Screening crystals that contain iodine for a set value of bulk modulus

The search concerns 8 crystals that contain iodine. The aim is to find one with a bulk modulus of 15.29 GPa ± 1.00 GPa, calculating the candidates one at a time with MACE-MPA-0+D3(BJ) in MACE.

The volume per atom of each candidate is known from earlier calculations and is listed below.

```
candidate  structure  volume per atom (Å³)
MgZnI2Br2       Pmm2                 33.03
LaIO          P4/nmm                 25.35
La2HSe2I        Pmm2                 27.55
BiSbI6            R3                 40.83
Zn2PI           P3m1                 25.34
Cd2PbI6          R3m                 37.09
Ba2I2O          Cmmm                 34.51
YIO           P4/nmm                 23.89
```

In earlier results for crystals that contain iodine, the volume per atom and the bulk modulus mostly move in opposite directions: a larger volume per atom comes with a lower bulk modulus. The search uses this.

Zn2PI is calculated first and gives a bulk modulus of 39.46 GPa. The result exceeds the target. The next candidate should have a larger volume per atom, and Cd2PbI6, at 37.09 Å³, is chosen. It yields 14.57 GPa. The search is complete. This crystal is the one that was looked for.